## Matching a required maximum lasting d-shell moment within a set of crystals of the NiAs type

Aim: among 11 crystals of the NiAs type, find one with a maximum lasting d-shell moment of 0.261 μB (tolerance 0.010 μB). Each candidate is calculated in turn with PBEsol+DMFT, using w2dynamics. Geometries: taken from a prior relaxation with r2SCAN. DMFT describes the paramagnet at 600 K.

From previous calculations, the maximum instantaneous d-shell moment of each candidate is as follows.

```
candidate  max. instantaneous moment of a d shell (μB)
TiGe                                               1.6
NiSn                                               1.0
CrP                                                1.9
PdSn                                               0.7
TiTe                                               1.8
CoSn                                               1.4
RhSn                                               1.1
PdPb                                               0.7
TiS                                                1.6
NbSe                                               1.7
VS                                                 2.0
```

Earlier results for crystals of the NiAs type show that those with a larger maximum instantaneous d-shell moment mostly have a larger maximum lasting d-shell moment. Used this to choose the next candidate.

1. The first crystal calculated is TiGe, giving 0.080 μB.
2. That is below the target. Moved to a larger maximum instantaneous d-shell moment with CrP, at 1.9 μB. Result: 0.260 μB.

This crystal meets the target of 0.261 μB. Search ended after two runs.